Finding the biaxial strain in the (001) plane at which GeSn (zinc blende) reaches a target density

We look for the biaxial strain in the (001) plane that brings the density of GeSn (zinc blende) to 5.754 g/cm³ (tolerance 0.020 g/cm³), calculating with PBEsol in Quantum ESPRESSO. Only a fixed set of settings can be run here: -3, -1.5, 0, +1.5 and +3 %.

We start at 0 % and get 5.574 g/cm³. So far the result is too low. We know that stretching a crystal usually lowers its density. That points to −3 %, which gives 5.764 g/cm³. That matches 5.754 g/cm³ within the tolerance, so no more runs are needed. If exactly 5.754 g/cm³ is wanted, interpolation between runs points to about −2.84 %.